Finding the share of S replaced by Te that gives PbS (rock salt) a target lattice parameter a

At which share of S replaced by Te does the lattice parameter a of PbS (rock salt) reach 6.1255 Å, within 0.0300 Å? I answer this with PBEsol calculations in VASP. The available settings are 0, 25, 50, 75 and 100 %, and I have no runs between them.

At 75 %, the first result is 6.3286 Å.

As the value is too high and one run leaves the direction open, my second run is at 100 %, with 6.4422 Å.

From a straight line through the last two points, the target should lie at about 30 %. The closest setting I can use is 25 %, and it gives 6.0576 Å.

The results at 25 % and 75 % bracket the target. At 50 %, between the two, I get 6.2010 Å.

The closest result I obtained is 6.0576 Å, for 25 %. It is not within the tolerance of the target. The neighbouring settings 25 % and 50 % bracket 6.1255 Å, and a straight line between their results crosses it at about 37 %.